Goal: the pressure at which the maximum zone-centre phonon frequency without LO shift of Th2BiN2 (I4/mmm) reaches 553 cm⁻¹, within 1 cm⁻¹. Calculations use r2SCAN in the unnamed plane-wave code. The available settings are 0, 1, 2 and 4 GPa. No others can be run.

At 0 GPa, the first calculation gives 547 cm⁻¹. Run one was at an extreme setting. The value was below the target. Only one direction is left to search. 1 GPa was tried next. Result: 552 cm⁻¹. This lies within the tolerance. The search ends.